### Strain along [100] under uniaxial stress as a control on the density of ZrPtSe4 (P2/m)

The study seeks the strain along [100] under uniaxial stress at which ZrPtSe4 (P2/m) has a density of 7.38 g/cm³, within 0.02 g/cm³. We run PBE+D3(BJ) in the unnamed code to find it. Runs are available at -1.5, 0, +1.5 and +3 % and at no other setting.

We start at 0 % and obtain 7.51 g/cm³. It is known that stretching a crystal usually lowers its density. As the present result is too high, the search continues with +3 % and finds 7.35 g/cm³.

The target lies between the results at 0 % and +3 %, so we run at +1.5 %, between them. It gives 7.43 g/cm³. The search ends without a suitable setting. The target of 7.38 g/cm³ lies between the results for +1.5 % and +3 %, which are neighbours, but neither falls within the tolerance. The closest is +3 %, with 7.35 g/cm³, and a straight line between the two results reaches the target at about +2.4 %.